Which of 11 films with (001) faces that contain oxygen has a surface energy of 0.66 J/m², within 0.03 J/m²? The surface energy is calculated with SevenNet-l3i5 in SevenNet 0.13.0, one candidate at a time.

Earlier calculations give the mean nearest-neighbour distance of each candidate, listed below.

```
candidate	crystal structure	film	mean nearest-neighbour distance (Å)
Th2CeO6(001)	Immm	17.5 Å	2.3472
ZnSnO3(001)	C2/m	7.5 Å	1.9785
VO2(001)	rutile	4.3 Å	1.8383
Al4GeO8(001)	C2/m	7.6 Å	1.7978
ZrHfO4(001)	P2_1	10.4 Å	2.0577
MgZnO2(001)	I4_1/amd	6.4 Å	2.1168
ScAlO3(001)	C2/m	12.8 Å	1.9348
Sr2TiO4(001)	I4/mmm	18.8 Å	2.1395
LiInSi2O6(001)	C2/c	7.6 Å	1.7004
NaGdO2(001)	I4_1/amd	10.6 Å	2.3063
Ti2O3(001)	Pnma	8.2 Å	1.9458
```

Among films with (001) faces that contain oxygen, a larger mean nearest-neighbour distance has in earlier results mostly gone with a lower surface energy. The search makes use of this.

For the first candidate, Al4GeO8(001), the surface energy is found to be 1.26 J/m². Since the result is too high, MgZnO2(001) is chosen next for its larger mean nearest-neighbour distance of 2.1168 Å. The result is 0.67 J/m². This crystal fulfils the requirement. No further candidates are examined.